The task is to find, among 11 films that contain antimony, one with an ionisation energy of 5.960 eV within 0.200 eV. Each candidate is calculated in turn with PBE0@PBE in GPAW. The crystal structures were relaxed beforehand with another method, PBE.

Earlier calculations give the following values of band gap for the candidates.

```
candidate	crystal structure	film	band gap (eV)
NaSbO3(10-11)	R-3	18.0 Å	4.2
BaSb2O6(11-20)	P-31m	10.8 Å	4.6
Ga3SbAsP(010)	Cm	4.1 Å	2.8
Li3Sb(0001)	P6_3/mmc	8.3 Å	2.3
Al6Ga4Sb5As5(100)	–	8 Å, Sb at the surface	1.8
GaAlSb2(11-20)	R3m	11.0 Å	1.7
K2Sn2SbAs(11-20)	P3m1	6.5 Å	1.4
Al5Ga5Sb4As6(11-20)	–	10 Å, Sb at the surface	1.6
Al2SbAs(11-20)	R3m	6.3 Å	1.2
Li3Zn2SbO6(010)	C2/m	13.7 Å	4.8
Ga5Sb3As2(110)	–	11 Å, As at the surface	1.5
```

Since earlier results for films that contain antimony mostly pair a larger band gap with a higher ionisation energy, this trend directs the search.

Starting with Al2SbAs(11-20), the result is 5.735 eV. That is too low, so a crystal with a larger band gap comes next: K2Sn2SbAs(11-20), with a band gap of 1.4 eV. It gives 3.875 eV. With K2Sn2SbAs(11-20), the result moved away from the target, which the rule of thumb did not predict. Band gap is not everything, and the search continues. Since the value is too low, the search moves to a larger band gap. The choice is Ga3SbAsP(010) (2.8 eV), which gives 5.934 eV. This is the crystal that was looked for, so the search ends here.